Among 8 films that contain lead, one with an ionisation energy of 7.8 eV, within 0.1 eV, is sought. Each candidate gets a separate HSE06 calculation in the unnamed plane-wave code. The crystal structures were relaxed beforehand with PBEsol.

Earlier calculations provide these band gaps for the candidates:

```
candidate           crystal structure                     film  band gap (eV)
CdPbSeS(11-20)                    R3m                    6.3 Å          2.358
PbClF(100)                     P4/nmm                    4.1 Å          4.823
PbS(110)                    rock salt                   18.8 Å          0.561
Sn2Pb3Te4Se(100)                 I4mm                    8.9 Å          0.822
BaCu2PbO3(100)                      –  13 Å, Pb at the surface          1.980
Hg5Ge3Pb2S5(11-20)                  –   9 Å, Pb at the surface          0.888
MgPbO3(11-20)                     R3c                    5.4 Å          2.048
PbO2(100)                        Pbcn                    5.1 Å          1.672
```

For films that contain lead, earlier results show band gap and ionisation energy mostly rising together. A larger band gap therefore points to a higher ionisation energy.

The first run, on CdPbSeS(11-20), yields 5.8 eV. Below the target. Next is PbClF(100), whose band gap is larger at 4.823 eV, giving 7.7 eV. This crystal is the one sought, and the search ends.